A Young's modulus of 56.22 GPa, to within 1.00 GPa, is the aim of a search among 11 crystals that contain arsenic. Candidates are calculated one at a time with GFN1-xTB in tblite.

Values of the mean nearest-neighbour distance, obtained in earlier calculations, are given for each candidate in the following table.

```
candidate      structure  mean nearest-neighbour distance (Å)
Al6SbAs3P2          P31m                               2.3919
Al5Ga3As4P4           Cm                               2.4228
Ga8Sb2As3P3           Pm                               2.4778
In4AsP2N           P-42m                               2.4102
Al2InAsP2             Cm                               2.4081
Al4As3P               Pc                               2.3893
Al7GaAs6P2          Imm2                               2.3943
AlGa5SbAs5          P3m1                               2.4909
In7As2P5            Imm2                               2.5862
Al3Ga3SbAs3P2         Cm                               2.4234
In3AsP2               Cc                               2.5882
```

Earlier results for crystals that contain arsenic indicate that a larger mean nearest-neighbour distance mostly comes with a lower Young's modulus, and the candidates are chosen with this in mind.

The first candidate is Al3Ga3SbAs3P2, for which a Young's modulus of 75.06 GPa is obtained.

This is too high, so a crystal with a larger mean nearest-neighbour distance is taken next: In3AsP2, with 2.5882 Å. It gives 56.90 GPa.

This crystal matches the target of 56.22 GPa, and the search is stopped.